The task: find one of 13 crystals that contain aluminium whose mean nearest-neighbour distance is 2.6525 Å, within 0.0300 Å. We calculate candidates one by one with PET-MAD-S 1.6 in UPET.

Each candidate comes with a known mean atomic mass, listed below.

<table>
<tr><th>candidate</th><th>mean atomic mass (u)</th></tr>
<tr><td>AlGaIn2Sb4 (Cm)</td><td>102</td></tr>
<tr><td>Al2GaBN4 (Pm)</td><td>24</td></tr>
<tr><td>Al4AsP3 (Amm2)</td><td>34</td></tr>
<tr><td>Al3Ga2Sb5 (I-4m2)</td><td>83</td></tr>
<tr><td>Al4Cd2Se7S (R3m)</td><td>66</td></tr>
<tr><td>Al5AsP4 (I-4)</td><td>33</td></tr>
<tr><td>Al2Ru (antifluorite)</td><td>52</td></tr>
<tr><td>Al3GaP2N6 (P3m1)</td><td>25</td></tr>
<tr><td>Al2InSbN4 (Pm)</td><td>43</td></tr>
<tr><td>Al3Co2CuW2 (Pmmm)</td><td>79</td></tr>
<tr><td>YAl2GaN4 (P3m1)</td><td>34</td></tr>
<tr><td>Nb6AlGa (P-4m2)</td><td>82</td></tr>
<tr><td>Y2Al3As2 (C2/m)</td><td>58</td></tr>
</table>

For crystals that contain aluminium, earlier results link the two properties: when the mean atomic mass is higher, the mean nearest-neighbour distance is mostly larger. We choose candidates with this in mind. We start with Al3Co2CuW2. The result is 2.5741 Å. Below the target. Next comes Al3Ga2Sb5, with a higher mean atomic mass of 83 u. It gives 2.6688 Å. This is the crystal we are looking for, so the search ends.